The question for Ag3Pd (I4/mmm) is at which strain along [001] under uniaxial stress its maximum zone-centre phonon frequency without LO shift reaches 186.2 cm⁻¹, within 0.5 cm⁻¹. We answer it with EAM calculations in LAMMPS. Runs exist for -1.5, 0, +1.5 and +3 % and for no other settings, so the question has to be answered on this grid.

We start at +3 % and obtain 179.4 cm⁻¹. Since the first run, made at the end of the range, gave a value that was too low, every setting that could raise it lies on the same side. We take +1.5 % next and find 183.0 cm⁻¹. A straight line through the last two runs reaches the target at about +0.2 %. The nearest setting available is 0 %, which gives 186.1 cm⁻¹. This agrees with the target within the tolerance, which concludes the search.